Using Quantum ESPRESSO at the LDA level, we search for the biaxial strain in its plane at which the density of states near the Fermi level of HfPbPN (single layer) equals 0.347 states/eV per atom within 0.020 states/eV per atom. The geometries used here were obtained from an earlier relaxation with PBE. The available runs are restricted to settings of -3, -1.5, 0, +1.5 and +3 %.

At +3 %, the first result is 0.184 states/eV per atom.

A result that is too low at the outermost setting leaves only one direction open. The subsequent run therefore used 0 %, for which the value was 0.340 states/eV per atom.

This value lies within the tolerance, and the search therefore ends after two runs.